# Matching the formation energy of CoSn (P6/mmm) to a target by changing the share of Co replaced by Ir

At which share of Co replaced by Ir does the formation energy of CoSn (P6/mmm) reach -0.13 eV/atom, within 0.01 eV/atom? We answer this with r2SCAN calculations in the unnamed code. Only the settings 0, 33.3, 66.7 and 100 % can be used.

The first run, at 0 %, gives 0.05 eV/atom. The first run was at an end of the available range, and the result came out too high. This leaves settings on one side only. The next choice is 33.3 %, which gives -0.04 eV/atom. From a straight line through the last two points, the target lies at about 67 %. The run at 66.7 % gives -0.12 eV/atom. This value is within the tolerance of the target. The search took three runs in total.

All runs described above are listed here in order.

| share replaced (%) | formation energy (eV/atom) |
|---|---|
| 0 | 0.05 |
| 33.3 | -0.04 |
| 66.7 | -0.12 |